The volume per atom of Ca3Pb (Cu3Au type) depends on the biaxial strain in the (110) plane. Target: 33.26 Å³, tolerance 0.10 Å³. Each run is an r2SCAN calculation in VASP. Runs are possible at -2, -1, 0, +1 and +2 % only.

First run, at 0 %: 32.13 Å³. It is known that stretching a crystal usually gives it more volume. The value is too low, so +2 % is the next setting. It gives 33.27 Å³. That meets the target of 33.26 Å³ within the tolerance. No further runs are needed. For reference, interpolation puts exactly 33.26 Å³ at about +1.98 %.